The target for CaCl2 (Pnnm) is a mean nearest-neighbour distance of 2.672 Å, within 0.001 Å. The setting to find is the thickness of a film with (010) faces, and PBEsol calculations in GPAW are used for it. Only a fixed set of settings can be run here: 9.6, 12.8, 16 and 19.2 Å.

A first run at 12.8 Å comes out at 2.681 Å. That is too high. One run alone does not tell which way to go, so the next is at 19.2 Å. It gives 2.694 Å. Since the last step led away from the target, the next run is at 9.6 Å, on the opposite side. It gives 2.672 Å. Good enough. The search is finished.